### A search among crystals that contain selenium for a given Debye temperature

The task is to find, among 13 crystals that contain selenium, a crystal with a Debye temperature of 261.2 K, within 4.0 K. Candidates are calculated one at a time with PET-MAD-S 1.6+D3(BJ) in UPET. The table lists the volume per atom of the candidates, as obtained in earlier calculations.

```
candidate	structure	volume per atom (Å³)
Cd10TeSe8S	C222	28.562
Rb2B2SeS5	P2_1	23.162
Al2Ag2TeSe3	C2	25.566
Zn2GeSe2S2	P-42m	22.364
Cd2Hg2Te3Se	Cm	33.214
Cd4HgTe3Se2	R3m	32.143
Zn5Hg2Te6Se	Imm2	28.822
CdSe	zinc blende	28.371
Zn3HgTe2Se2	Pmm2	26.683
Cd2TeSe	Pmn2_1	31.337
Cd3Hg2Se2S3	R3m	26.606
Cd6SeS5	P3m1	25.495
Rb8SeS3	Pm-3m	38.964
```

Among crystals that contain selenium, those with a larger volume per atom have mostly had a lower Debye temperature in earlier results, and the search uses this as a guide. Candidate 1 is Cd3Hg2Se2S3, and the result is 163.6 K. Since the value falls short of the target, a crystal with a smaller volume per atom is chosen next. This is Zn2GeSe2S2, at 22.364 Å³, which gives 285.1 K. The linear estimate from the last two results is a volume per atom of about 23.198 Å³. Rb2B2SeS5, with 23.162 Å³, is the nearest remaining candidate. Its result is 216.9 K. The search ends without a match. From the results so far and the rule that guided the search, the wanted crystal should have a volume per atom between 22.364 Å³ and 23.162 Å³, but none of the untried candidates lies in that interval. The closest result was that of Zn2GeSe2S2, at 285.1 K.